We searched 15 crystals of two elements for one with a minimum optical phonon frequency of 128.11 cm⁻¹, within 8.00 cm⁻¹. Each candidate was calculated in turn with LDA in VASP 6.6.1.

The candidates and their volume per atom, taken from earlier calculations, are given below.

```
candidate     structure  volume per atom (Å³)
Cd2Si      antifluorite                 20.89
AlW3              Pm-3n                 14.88
NiW3              Fm-3m                 14.32
TlS              I4/mcm                 24.20
OsPb              P2_13                 18.48
PtS2          CdI2 type                 16.73
WSi2             P6_422                 13.19
VW                 Cmmm                 14.04
Li3Ag             Fm-3m                 15.14
Mg3Sb2            P-3m1                 25.14
NbAl3            I4/mmm                 15.36
SrAu5            P6/mmm                 20.17
InN            wurtzite                 15.11
TlAg             P4/mmm                 20.76
Ge5C3             P-43m                 14.26
```

Among crystals of two elements, a larger volume per atom mostly goes with a lower minimum optical phonon frequency, according to earlier results. This trend guided the search.

We began with WSi2, which gives 156.70 cm⁻¹.

The value is too high. The next candidate, AlW3, has a larger volume per atom of 14.88 Å³ and gives 127.26 cm⁻¹.

This crystal meets the target of 128.11 cm⁻¹, and the search ends.